At which thickness of a film with (001) faces does the maximum atomic spin moment of CrF2 (P2_1/c) reach 3.065 μB, within 0.004 μB? Calculations with PBEsol in Quantum ESPRESSO answer this question. At present, runs can be set up at 4.7, 7.1, 9.4 and 11.8 Å only.

With the first setting, 9.4 Å, the value is 3.079 μB.

Since the value is too high and the direction is not yet known, a second run follows at 4.7 Å, giving 2.994 μB.

Since the results at 4.7 Å and 9.4 Å bracket the target, 7.1 Å is tried next and gives 3.063 μB.

Since the result falls within the tolerance of the target, the search ends.